Films with (11-20) faces: search for a set surface energy

This search looked for a crystal among 10 films with (11-20) faces whose surface energy came to 0.478 J/m² within 0.070 J/m², calculating each candidate in turn with SevenNet-0 in SevenNet 0.13.0. The following table gives the mean nearest-neighbour distance of the candidates, as found in earlier calculations.

\begin{tabular}{lrrr}
\hline
candidate & crystal structure & film & mean nearest-neighbour distance (Å) \\
\hline
MgSiO3(11-20) & R-3 & 4.7 Å & 1.7780 \\
MnB2(11-20) & P6/mmm & 4.5 Å & 1.8656 \\
ZrTiInN(11-20) & P-6m2 & 4.8 Å & 2.3090 \\
Ga3AlAs4(11-20) & P3m1 & 8.0 Å & 2.4618 \\
HfTaC2(11-20) & R-3m & 7.9 Å & 2.1811 \\
CoNiSi3Ge(11-20) & R3m & 7.6 Å & 2.3137 \\
Cu2TeSe(11-20) & P-6m2 & 4.1 Å & 2.4929 \\
NaCrSe2(11-20) & R-3m & 7.4 Å & 2.5648 \\
In2SbP(11-20) & R3m & 6.5 Å & 2.6433 \\
LaOF(11-20) & R-3m & 8.0 Å & 2.3601 \\
\hline
\end{tabular}

The choice of candidates followed earlier results for films with (11-20) faces, in which a larger mean nearest-neighbour distance mostly came with a lower surface energy. The first candidate was In2SbP(11-20), with a surface energy of 0.339 J/m². This was too low, so a crystal with a smaller mean nearest-neighbour distance came next: NaCrSe2(11-20), with 2.5648 Å. It gave 0.540 J/m². This crystal was the one sought, and no further candidates were examined.